The question is which biaxial strain in the (110) plane gives TiCu (P4/nmm) a Fermi velocity of 3.882 ×10⁵ m/s, allowing 0.001 ×10⁵ m/s. It is settled by PBEsol calculations in the unnamed code. Calculations are available only at the following settings: -3, -1.5, 0, +1.5 and +3 %.

Starting at -1.5 % yields 3.960 ×10⁵ m/s. The result exceeds the target. To find the direction, a second run follows at 0 % and yields 3.935 ×10⁵ m/s. Drawing a straight line through the two latest results puts the target near +3.2 %. At +3 %, the nearest setting, the result is 3.880 ×10⁵ m/s. The runs at 0 % and +3 % enclose the target. The next one, at +1.5 %, returns 3.882 ×10⁵ m/s. The search is complete after four runs, since the result lies within the tolerance.